We search 12 crystals that contain strontium for a mean nearest-neighbour distance of 3.02 Å, allowing 0.04 Å. The candidates are calculated one after another with PBEsol+D3(BJ), using GPAW. Each candidate's mean atomic mass is already available, as the table shows.

```
candidate  structure  mean atomic mass (u)
SrAl2GaSi      P-3m1                    48
SrCuO2        P4/mmm                    46
SrTe       rock salt                   108
SrMg2CO         P3m1                    33
SrF2        fluorite                    42
Sr4Te3S        Pm-3m                    96
Sr2TeS        P4/mmm                    84
SrO        rock salt                    52
SrCaAsI         Pmm2                    82
SrS        rock salt                    60
SrN2          I4/mmm                    39
SrPbAsBr        Pmm2                   112
```

The choice is guided by earlier results for crystals that contain strontium, in which a higher mean atomic mass mostly comes with a larger mean nearest-neighbour distance. We begin with SrF2. Its mean nearest-neighbour distance comes out as 2.48 Å. Since the value is too low, we choose SrCaAsI, whose mean atomic mass is higher, at 82 u. Its result is 2.88 Å. The linear estimate from the last two results is a mean atomic mass of about 96 u. Of the crystals left, Sr4Te3S, at 96 u, is nearest, and it gives 3.19 Å. A linear estimate based on the last two results points to a mean atomic mass of about 88 u. We take Sr2TeS, whose mean atomic mass of 84 u is closest among those left, and get 3.12 Å. The search therefore ends without a match. Taken together, the results so far and the rule that guided the search place the mean atomic mass of the wanted crystal between 82 u and 84 u, yet none of the untried candidates falls in that range. The nearest value came from Sr2TeS, at 3.12 Å. This conclusion rests on four runs.